### Locating the volume per atom at which Pt (diamond) attains a required pressure

At which volume per atom does the pressure of Pt (diamond) come to -8.1 GPa within 0.6 GPa? This was determined from a series of RPBE calculations performed with VASP 6.6.1. Runs are available at 23.771, 24.761, 25.751, 26.742 and 27.732 Å³ and at no other settings.

A calculation at 25.751 Å³ gives a value of -3.8 GPa. Because a smaller volume means a higher pressure, a result that is too high points towards 26.742 Å³. The calculation at that setting gives -6.4 GPa. From the last two runs, a linear estimate puts the target at approximately 27.39 Å³. At 27.732 Å³, the closest available setting, the value is -8.4 GPa. This meets the target within the tolerance, and the search is therefore complete.